Calculations with PET-MAD-S 1.6 in UPET 0.3.1 are used to find the thickness of a film with (11-20) faces at which the mean nearest-neighbour distance of BeGeAs2 (R3m) equals 2.2688 Å to within 0.0020 Å. Calculations are restricted to the settings 3.9, 5.8, 7.7 and 9.7 Å.

The initial calculation is made at 3.9 Å and returns 2.2420 Å. Setting 5.8 Å was chosen next. The first run, at the end of the available range, had given a value below the target, which leaves only settings on one side. The run with 5.8 Å gives 2.2696 Å. That meets the target of 2.2688 Å within the set tolerance, so no further runs are needed.